At what biaxial strain in the (0001) plane does the minimum direct gap of AlGaIn2O6 (P-6m2) come to 1.88 eV, within a tolerance of 0.02 eV? This is settled by calculations at the PBE level in PySCF 2.15.1. Calculations are, however, available only at -4.5, -3, -1.5 and 0 %, so the answer must be drawn from these settings alone.

Starting at −3 %, one obtains 2.12 eV.

The result lies above the target, but one run cannot indicate the direction to move. A second run at −1.5 % gives 1.99 eV.

On a linear estimate, the target should be met at approximately −0.2 %. The closest setting on offer is 0 %, and there the result is 1.88 eV.

The target of 1.88 eV is thereby met to within the tolerance, and the search stops here.

The calculations just described are summarised, run by run and in the order performed, in the following table.

| strain (%) | minimum direct gap (eV) |
|---|---|
| −3 | 2.12 |
| −1.5 | 1.99 |
| 0 | 1.88 |